Using MACE-MPA-0+D3(BJ) in MACE, we searched for the biaxial strain in the (001) plane at which the in-plane stress of Al2CuAgSe4 (I-4) equalled −0.6 GPa within 0.1 GPa. Runs could be carried out only at -2, -1, +1 and +2 %, so the search was restricted to these settings.

At +1 %, the first calculation gave 0.5 GPa. The result so far was too high. Since more stretching needs more tensile stress, the next run used −2 %, which gave −1.2 GPa. A straight line through the last two runs reached the target at about −0.9 %. The nearest available setting was −1 %, which gave −0.6 GPa. This was within the tolerance of the target, and the search ended after three runs.

The table below lists every run described above, in the order in which it was carried out.

| strain (%) | in-plane stress (GPa) |
|---|---|
| 1 | 0.5 |
| −2 | −1.2 |
| −1 | −0.6 |